The target is a minimum direct gap of 1.12 eV for MgSiAs2 (I-42d), within 0.01 eV, and the setting to find is the shear strain between [001] and [100]. The runs used LDA in GPAW. The geometries come from a prior relaxation with r2SCAN. The available settings for runs are 0, +1.8, +3.6 and +5.4 %, and no others.

Starting at +1.8 % gives 1.17 eV. The value lies above the target. To learn which way to go, a second run was made at +3.6 %, giving 1.12 eV. That meets the target: at +3.6 % the value is 1.12 eV, after two runs.